## Finding the pressure that gives TiNb4CN4 (R3m) a chosen density

The aim here is to find the pressure that gives TiNb4CN4 (R3m) a density of 7.73 g/cm³, within 0.01 g/cm³. All runs use r2SCAN+D3(BJ)-ATM, in the unnamed plane-wave code. Values can be obtained at 0, 2.5, 5 and 7.5 GPa, but not in between.

A first run is made at 0 GPa. The result is 7.67 g/cm³. The next run uses 5 GPa and gives 7.79 g/cm³. This choice follows from the last result, which was too low, and from the fact that pressure raises the density. A linear estimate from the last two runs puts the target near 2.5 GPa. The closest available setting is 2.5 GPa, which gives 7.73 g/cm³. With this, the target is reached. Three runs were needed in total.